Finding the biaxial strain in the (001) plane that gives BiO2 (C2/c) a chosen band gap

The biaxial strain in the (001) plane is varied until the band gap of BiO2 (C2/c), calculated with HSE06 in VASP 6.6.1, lies within 0.01 eV of 2.20 eV. The crystal structures come from an earlier relaxation with r2SCAN. The choice is limited to 0, +1, +2 and +3 %, since runs are possible only there.

The first run, at 0 %, gives 2.28 eV. At the first setting, which lies at one end of those available, the value is too high. It follows that the next candidate is +1 %. This run gives 2.20 eV. That lies close enough to the target of 2.20 eV, and the search stops here.